Among 14 crystals of four elements, one with a shear modulus of 91.68 GPa, within 3.00 GPa, is sought. Calculations use MACE-MPA-0+D3(BJ) in MACE, for one candidate at a time. The following table lists the mean nearest-neighbour distance of the candidates. All values come from earlier calculations.

| candidate | structure | mean nearest-neighbour distance (Å) |
|---|---|---|
| Ba2TiPbO6 | Fm-3m | 2.188 |
| Mg5CdTe5Se | Cm | 2.717 |
| LiBH8O7 | P-1 | 1.141 |
| Y2Sc3GaN6 | Cm | 2.210 |
| AlGa5In2O12 | P1 | 1.894 |
| ZrHfSn2S8 | C2/m | 2.557 |
| HfSi2SnO8 | P2 | 1.824 |
| CsRbSnBr6 | F-43m | 2.902 |
| Mg6SiGeSn | Imm2 | 2.741 |
| LiMg2AlSe4 | I-42m | 2.456 |
| MgZnI2Br2 | Pmm2 | 2.553 |
| HfSiN2O | Cc | 1.725 |
| La2AlGaO6 | R-3 | 2.023 |
| PtSnSe2S2 | P2/m | 2.479 |

In earlier results for crystals of four elements, the mean nearest-neighbour distance and the shear modulus mostly move in opposite directions. A larger mean nearest-neighbour distance thus points to a lower shear modulus. This guides the choice.

1. The first candidate is Ba2TiPbO6. Its shear modulus comes out at 76.96 GPa.
2. The value falls short of the target. A smaller mean nearest-neighbour distance is called for. La2AlGaO6 has 2.023 Å and gives 93.38 GPa.

This meets the target of 91.68 GPa, so the search ends here.